The task: among 10 films that contain zinc, find one with an electron affinity of 3.87 eV, within 0.06 eV. Each candidate is calculated in turn with PBE+D3 in SIESTA 5.4.2. The structures were relaxed beforehand with PBE, a different method.

We start from earlier calculations. They give the following band gap for the candidates.

```json
[
  {"candidate": "ZnCd2Te3(100)", "crystal structure": "I-4m2", "film": "4.6 Å", "band gap (eV)": 2.20},
  {"candidate": "ZnGeN2(100)", "crystal structure": "Pna2_1", "film": "8.3 Å", "band gap (eV)": 1.17},
  {"candidate": "InGaZnO4(11-20)", "crystal structure": "R3m", "film": "6.7 Å", "band gap (eV)": 1.56},
  {"candidate": "MgZnO2(11-20)", "crystal structure": "P3m1", "film": "6.6 Å", "band gap (eV)": 2.33},
  {"candidate": "Zn2Cd3TeSe4(010)", "crystal structure": "Cm", "film": "8.6 Å", "band gap (eV)": 1.67},
  {"candidate": "Zn2TeS(11-20)", "crystal structure": "R3m", "film": "6.2 Å", "band gap (eV)": 2.20},
  {"candidate": "Zn4CdSe4S(100)", "crystal structure": "Imm2", "film": "4.1 Å", "band gap (eV)": 2.68},
  {"candidate": "ZnHgTeS(11-20)", "crystal structure": "R3m", "film": "4.3 Å", "band gap (eV)": 2.08},
  {"candidate": "ZnCdHgS3(010)", "crystal structure": "Cm", "film": "6.1 Å", "band gap (eV)": 1.83},
  {"candidate": "ZnGeP2(110)", "crystal structure": "I-42d", "film": "5.8 Å", "band gap (eV)": 0.32}
]
```

We can use a trend here. Earlier results for films that contain zinc show that the electron affinity is mostly smaller where the band gap is larger. This points to the next candidate.

We start with ZnGeN2(100). The result is 4.11 eV. Too high. We move to a larger band gap and pick InGaZnO4(11-20) (1.56 eV). The result is 4.74 eV. The result for InGaZnO4(11-20) moved away from the target. The rule of thumb failed here. Band gap is not all that counts. The search goes on. To come down, we choose MgZnO2(11-20), whose band gap is larger, at 2.33 eV. Its result is 3.23 eV. A straight line through the last two results puts the target at a band gap of about 2.00 eV. Of those left, ZnHgTeS(11-20) comes nearest, at 2.08 eV. It gives 3.38 eV. Below target, so the search turns to a smaller band gap. Zn2Cd3TeSe4(010) has 1.67 eV and gives 3.90 eV. The result matches 3.87 eV within the tolerance. The search among the crystals stops here.